**Search among crystals of three elements for a target Young's modulus**

Among 8 crystals of three elements, we looked for a Young's modulus of 36.69 GPa to within 5.00 GPa, calculating one candidate at a time with PET-OMat-S in UPET 0.3.1.

Each candidate's volume per atom had been calculated earlier. These values are given below.

```
candidate  structure  volume per atom (Å³)
NbCrO4          Cmmm                  11.4
CoNi8Pt3        Pmmm                  12.1
Hf3WSi8         Amm2                  15.8
V2GePb          Pmmm                  17.4
ZrNb3Si4          Pm                  16.1
Fe2Co3Ge       P-3m1                  11.7
LaGa5Fe       P4/mmm                  19.1
In4Au3Sn2      P-3m1                  25.2
```

Earlier results had shown that, for crystals of three elements, the volume per atom and Young's modulus mostly move in opposite directions, a larger volume per atom going with a lower Young's modulus. This informed the choice. First calculated was V2GePb, with a Young's modulus of 108.37 GPa. Since the result was too high, we chose LaGa5Fe, with a larger volume per atom (19.1 Å³). Its result was 121.87 GPa. For LaGa5Fe, the value moved away from the target, which showed that the volume per atom was not the only factor. We carried on with the search. Since the result was too high, we chose In4Au3Sn2, with a larger volume per atom (25.2 Å³). Its result was 38.59 GPa. That matched the target of 36.69 GPa, and no further crystals were checked.